For MnFeAs (P4/nmm), the strain along [110] under uniaxial stress is to be found at which the volume per atom equals 13.62 Å³ to within 0.02 Å³. The question is answered by calculations with PBE, using VASP. No settings other than -1.5, 0, +1.5 and +3 % were considered in the calculations.

At 0 %, the first run yields 13.49 Å³. The next run used +1.5 %, which gave 13.62 Å³. This setting was chosen on the side indicated by physics, since stretching a crystal usually gives it more volume and the preceding value was too low. The target 13.62 Å³ is thereby reached within the tolerance, and no further runs were made.